W (bcc): finding the biaxial strain in the (001) plane that gives the wanted mean nearest-neighbour distance

At which biaxial strain in the (001) plane does the mean nearest-neighbour distance of W (bcc) come to 2.7702 Å, within 0.0020 Å? We run PET-OMat-S calculations in UPET 0.3.1 to find out. At present the workflow accepts just the settings -2, -1, 0, +1 and +2 %.

The first run, at 0 %, gives 2.7590 Å. The last run leaves the value too low. It is known that stretching a crystal usually moves its atoms apart. Accordingly, the next run takes +2 %, giving 2.7822 Å. By a linear estimate, the target lies at about +1.0 %. The run at +1 %, the nearest available setting, gives 2.7705 Å. That meets the tolerance, and the search for 2.7702 Å ends here.

The following table collects every run from the steps above in the order we carried them out.

```
strain (%),mean nearest-neighbour distance (Å)
0,2.7590
2,2.7822
1,2.7705
```